I sought, among 8 crystals that contain antimony, a crystal with an effective hole mass of 0.092 mₑ within 0.005 mₑ. The effective hole mass was computed with WC in GPAW 26.7.0, one candidate at a time.

From earlier calculations, the minimum direct gap of each candidate is already known. I list these values in the following table.

| candidate | structure | minimum direct gap (eV) |
|---|---|---|
| Al2Ga2SbAs2P | Aem2 | 0.7 |
| Al2SbAs | P-4m2 | 0.6 |
| GaAlSb2 | P-4m2 | 0.5 |
| GaAlSb2 | R3m | 0.3 |
| LiSbS2 | P3m1 | 0.7 |
| TaFeSb | half-Heusler | 1.5 |
| Al3Sb2As | I-4m2 | 0.9 |
| Al3SbAs2 | P3m1 | 0.7 |

In earlier results for crystals that contain antimony, the minimum direct gap and the effective hole mass have mostly risen together, a larger minimum direct gap going with a larger effective hole mass. I follow this trend in picking the next candidate.

1. A first calculation, for TaFeSb, gives 0.932 mₑ.
2. This is too high, so I turned to a crystal with a smaller minimum direct gap: GaAlSb2 (P-4m2), whose minimum direct gap is 0.5 eV. It gives 0.095 mₑ.

The search is over: this is the crystal that meets the target of 0.092 mₑ.